The question is at which strain along [100] under uniaxial stress the volume per atom of SiGe2Sn (P-4m2) comes to 24.513 Å³, within 0.020 Å³. It was answered by calculations with PBE+D3(BJ) using GPAW. Results can be obtained at -3, -2, -1 and 0 %, and at no other settings.

A first run was made at 0 % and gave 24.902 Å³. The result up to this point was too high. This, together with the fact that stretching a crystal usually gives it more volume, led to -1 % being calculated next, and 24.761 Å³ was obtained. A straight line through the last two runs reaches the target at about -2.8 %. The nearest available setting, -3 %, gave 24.521 Å³. As this falls within the tolerance, no further settings were examined.